Matching a wanted effective hole mass within crystals of four elements

Which of these 11 crystals of four elements has an effective hole mass of 0.17 mₑ, within 0.03 mₑ? The effective hole mass is calculated for one candidate at a time with HSE06 in the unnamed code.

Here is the minimum direct gap of each candidate, from earlier calculations.

| candidate | structure | minimum direct gap (eV) |
|---|---|---|
| YGaCO | P6_3mc | 3.5 |
| Al2GaSbAs2 | P3m1 | 0.7 |
| Ca3MgC4N8 | R-3m | 5.2 |
| GaCu2BSe4 | I-4 | 2.1 |
| GaAgHg2Te4 | I-42m | 0.6 |
| ZnInAsSe | R3m | 0.9 |
| Y2Sc2InN5 | C2/m | 2.2 |
| K2GaInS4 | I-4 | 3.3 |
| TiGeN2O | Cc | 4.1 |
| Sc2Al2InN5 | C2/m | 3.2 |
| Zn2GaAgTe4 | I-42m | 1.6 |

In earlier results for crystals of four elements, the effective hole mass was mostly larger where the minimum direct gap was larger. This helps decide which candidate to try.

The first candidate is Y2Sc2InN5. Its effective hole mass comes out at 0.57 mₑ. Since the result is too high, we turn to ZnInAsSe, which has a smaller minimum direct gap (0.9 eV). It gives 0.16 mₑ. That fits the target of 0.17 mₑ. The crystal is found after two runs.